This part of the data set records a search for the pressure that brings the density of InI (Cmcm) to 5.767 g/cm³, to within 0.060 g/cm³, using calculations with r2SCAN in VASP 6.6.1. Because runs are possible only at 0, 1.5, 3 and 6 GPa, any setting outside this list lies beyond what the data set can address.

The initial run is made at 0 GPa and gives 5.299 g/cm³. The result up to here was too low. Given that pressure raises the density, the appropriate next setting was 1.5 GPa, and it gave 5.729 g/cm³. As this lies within the tolerance of the target, the search ended at this point.